Which of 11 crystals that contain lead has a minimum direct gap of 1.7 eV, within 0.1 eV? Candidates are calculated one at a time, using PBEsol in GPAW.

Each candidate has a volume per atom from earlier calculations. These are listed below.

| candidate | structure | volume per atom (Å³) |
|---|---|---|
| Cs2Pb2Br3Cl3 | R-3m | 37.770 |
| Zn3Pb3Se5S | P3m1 | 27.965 |
| SrZrTiPbO6 | Pmm2 | 13.304 |
| Zr2HfPb3S9 | Cmmm | 24.545 |
| HfTi2Pb3O9 | P4mm | 13.027 |
| PbAs2O6 | P-31m | 12.797 |
| ZrHfPb2O6 | I4mm | 14.258 |
| CaTiSnPbO6 | F-43m | 12.475 |
| Li2GePbSe4 | I-4 | 27.336 |
| HfTiPb2O6 | Pmm2 | 13.437 |
| ZrSn2PbO6 | Fm-3m | 14.385 |

Among crystals that contain lead, a larger volume per atom mostly goes with a smaller minimum direct gap. Earlier results show this. The choice of candidate follows it. Candidate one is HfTi2Pb3O9. Result: 2.0 eV. The result is too high. Next is ZrSn2PbO6, with a larger volume per atom (14.385 Å³). It gives 1.7 eV. The result matches 1.7 eV. This crystal is the answer.